Sought is the biaxial strain in the (001) plane that brings the refractive index at 589 nm of CuBSe2 (I-42d) to 3.96, to within 0.01, as calculated with PBEsol in GPAW 26.7.0. Only the following settings are available: -4.5, -3, -1.5 and 0 %.

A first calculation at 0 % yields 3.90. Result of the first run: too low, at an extreme setting. That leaves the settings on one side only. Next: -1.5 %, which gives 3.92. Next comes -4.5 %, the available setting nearest to -4.5 %, where a straight line through the last two runs reaches the target. It gives 4.04. By a linear estimate from the last two runs, the target lies near -2.5 %. The closest setting available, -3 %, gives 3.96. That result is close enough to the target of 3.96, and the search stops after four runs.